Strain along [100] under uniaxial stress and the volume per atom of YScIn2N4 (Pmm2)

The aim was to find the strain along [100] under uniaxial stress at which the volume per atom of YScIn2N4 (Pmm2) reached 13.117 Å³, within 0.009 Å³. Each run was a PBE calculation in Quantum ESPRESSO. Runs were possible only at -0.8, 0, +0.8 and +1.6 %.

The starting point was 0 %, where the value came out as 13.066 Å³. At this point the result was too low. It is known that stretching a crystal usually gives it more volume, so the search moved to +0.8 %. This gave 13.123 Å³.

Since this lay within the tolerance, the search was complete. Exactly 13.117 Å³ would have been reached at about +0.716 %, interpolating between the runs.